To find which of 10 crystals of three elements reached a band gap of 4.11 eV, within 0.20 eV, candidates were calculated singly with WC in GPAW.

The table below shows the formation energy for every candidate, taken from earlier calculations.

```
candidate              formation energy (eV/atom)
BAsO4 (I-4)                                 -1.70
Al2PtIr (P4/mmm)                            -0.93
Ti2TaC3 (P-3m1)                             -0.87
ZnCdSe2 (P3m1)                              -0.59
MnAlCo2 (Heusler)                           -0.35
TiNiSi (half-Heusler)                       -0.81
MgAl3Si8 (R-3m)                              0.15
TiSiO4 (F-43m)                              -2.88
Mg2SeS (R-3m)                               -1.39
ScGa3O6 (R3)                                -2.32
```

Among crystals of three elements, a higher formation energy had mostly gone together with a smaller band gap in earlier results. The search made use of this.

The search began with ScGa3O6, which gave 3.17 eV. The result fell short, so a crystal with a lower formation energy came next. TiSiO4, at -2.88 eV/atom, gave 4.10 eV. The match was close enough to 4.11 eV, and the search among the crystals ended with this one.